The objective was a mean nearest-neighbour distance of 2.3023 Å (tolerance 0.0020 Å) for FePdAs2Se2 (P2_1), adjusted through the pressure. Runs were done in SIESTA 5.4.2 with LDA. Runs were restricted to 0, 2.5, 5, 7.5 and 10 GPa.

The search started at 0 GPa, which gave 2.3500 Å. Because pressure usually brings the atoms closer together, and because the value so far was too high, the search continued with 5 GPa. This run gave 2.3239 Å.

A linear estimate from the last two results put the target at about 9.1 GPa. The run was made at 10 GPa, the closest setting, and gave 2.3015 Å. This satisfied the target value, 2.3023 Å, within the tolerance. The search was stopped after three runs.